**Searching crystals that contain arsenic for a given mean nearest-neighbour distance**

Problem: which of the 17 crystals that contain arsenic has a mean nearest-neighbour distance of 2.3759 Å, to within 0.0400 Å? The mean nearest-neighbour distance is calculated with PET-OMAD-S in UPET, one candidate at a time. The candidates are listed below with their mean atomic mass, which is known beforehand.

<table>
<tr><th>candidate</th><th>structure</th><th>mean atomic mass (u)</th></tr>
<tr><td>AlB3As2P2</td><td>R3m</td><td>34</td></tr>
<tr><td>GaAl3As4</td><td>P-3m1</td><td>56</td></tr>
<tr><td>In3AsP2</td><td>P-3m1</td><td>80</td></tr>
<tr><td>Al3GaAs2N2</td><td>R3m</td><td>41</td></tr>
<tr><td>Y2AsP</td><td>P4/mmm</td><td>71</td></tr>
<tr><td>Ga7InAs3P5</td><td>Cm</td><td>61</td></tr>
<tr><td>Na2MgZnAs2</td><td>P-4m2</td><td>48</td></tr>
<tr><td>FePdAs2Se2</td><td>P2_1</td><td>78</td></tr>
<tr><td>In2AsP</td><td>Imma</td><td>84</td></tr>
<tr><td>NiAsS</td><td>P2_13</td><td>55</td></tr>
<tr><td>Ca2AsBr</td><td>R-3m</td><td>59</td></tr>
<tr><td>CdAsP</td><td>I2_12_12_1</td><td>73</td></tr>
<tr><td>LaLuBiAs</td><td>R3m</td><td>149</td></tr>
<tr><td>SbAsO4</td><td>I4_1/a</td><td>43</td></tr>
<tr><td>TaNb5As6</td><td>P-6m2</td><td>91</td></tr>
<tr><td>BaZnAsF</td><td>P4/nmm</td><td>74</td></tr>
<tr><td>In2CdSnAs3P</td><td>Cm</td><td>90</td></tr>
</table>

We are guided by earlier results for crystals that contain arsenic: where the mean atomic mass is higher, the mean nearest-neighbour distance is mostly larger as well.

First, AlB3As2P2: 2.0363 Å.

The value is too low. Moving to a higher mean atomic mass, Ga7InAs3P5 (61 u) gives 2.3812 Å.

The result agrees with the target of 2.3759 Å within the tolerance, so this is the crystal sought.